Calculations with SCAN in VASP are used to search 9 crystals that contain sodium for one whose effective hole mass comes to 1.6 mₑ, allowing a deviation of 0.1 mₑ, with one candidate calculated at a time. The geometries were not relaxed anew here, but taken from an earlier relaxation with PBEsol.

Earlier calculations have already provided the band gap for every candidate, and these values are collected below.

| candidate | band gap (eV) |
|---|---|
| Na3Li3P2 (Pmmm) | 0.875 |
| Na3LiBr4 (Pm-3m) | 5.122 |
| Na2MoSnO6 (R-3) | 2.699 |
| NaLiS2 (P6_3/mmc) | 1.312 |
| CsNaCl2 (Cmcm) | 5.471 |
| Na2NbSbO6 (P4/mmm) | 1.478 |
| NaLiTaNbO6 (R3) | 3.614 |
| NaScO2 (R-3m) | 4.596 |
| NaLiMn3Te4 (Cm) | 0.361 |

The choice of candidates is guided by earlier results for crystals that contain sodium, in which the effective hole mass is mostly larger where the band gap is larger.

The search begins with NaScO2, whose effective hole mass comes out as 1.0 mₑ.

The result is too low, so a candidate with a larger band gap is needed, and CsNaCl2, at 5.471 eV, gives 1.5 mₑ.

It follows that this is the crystal being looked for, found after two runs.